Which of 8 crystals of space group P3m1 has a density of 5.25 g/cm³, within 0.20 g/cm³? To answer this, the density of one candidate after another is calculated with PBE in the unnamed plane-wave code. For all candidates, the mean atomic mass is known in advance, as shown below.

| candidate | mean atomic mass (u) |
|---|---|
| Cd2HgTe3 | 135 |
| PtSiGe3 | 88 |
| Al4BSbP2 | 38 |
| Ga3InO3 | 53 |
| CoH4 | 13 |
| PtSO | 81 |
| B5P | 14 |
| GaB3As4 | 50 |

Previous work on crystals of space group P3m1 indicates that a higher mean atomic mass usually accompanies a higher density. This relation helps decide which candidate to try next.

The search starts with CoH4. Its calculated density is 2.33 g/cm³. As the result falls short of the target, we turn to a crystal with a higher mean atomic mass, namely Ga3InO3 (53 u), which yields 5.21 g/cm³. This crystal meets the requirement, and the search is complete after two runs.